The question here is which of 14 crystals that contain silicon has a longitudinal speed of sound of 6.93 km/s, within 0.10 km/s. The longitudinal speed of sound is calculated one candidate at a time with PET-OMat-S in UPET.

To guide the choice, the table below gives the known mean atomic mass of every candidate.

| candidate | structure | mean atomic mass (u) |
|---|---|---|
| TiCoPd3Si10 | R3m | 47 |
| Ti2CoRuSi8 | P2/m | 40 |
| Ti2Ni2SiGe | P2_1/m | 52 |
| BeAl2SiN4 | I-42m | 18 |
| ZrTiNiSi3 | Amm2 | 47 |
| Ti2NbMoSi8 | Pmm2 | 42 |
| NiPtSi | I-4m2 | 94 |
| Si8GeC | R3m | 31 |
| Ni4IrSi10 | Immm | 47 |
| WSi3C4 | P-43m | 40 |
| CdCuAgSiTe4 | I-4 | 103 |
| MgCuAgSiSe4 | I-4 | 67 |
| NbVW2Si4Ge4 | Pmmm | 76 |
| Li2La2GaSi2 | Cmc2_1 | 60 |

The choice of candidates is guided by earlier results for crystals that contain silicon, in which a higher mean atomic mass mostly came with a lower longitudinal speed of sound. A first calculation, for ZrTiNiSi3, yields 6.38 km/s. To bring the value up, we go to a lower mean atomic mass. The candidate Ti2CoRuSi8, at 40 u, gives 6.98 km/s. The search is complete after two runs, with this crystal as the result.